## Finding the thickness of a film with (100) faces that gives MgNb2S4 (Pnnm) a chosen mean nearest-neighbour distance

Suppose we need the mean nearest-neighbour distance of MgNb2S4 (Pnnm) to be 2.462 Å, within 0.002 Å. We find the thickness of a film with (100) faces that achieves this by calculating with MACE-MPA-0 in MACE at one setting after another. Keep in mind that the search is limited to the settings 5.7, 8.6, 11.5 and 14.3 Å, because runs can only be carried out at these.

At 14.3 Å, the starting point, the calculation yields 2.472 Å. We started at the edge of the range of settings. That result was too high, which left only the settings on one side as candidates. Of these, 11.5 Å came next, with a result of 2.465 Å. We moved in the right direction but stopped short of the target. Going on to 8.6 Å gives 2.461 Å. That is close enough to the target of 2.462 Å, and no further runs were needed. In total the search took three runs.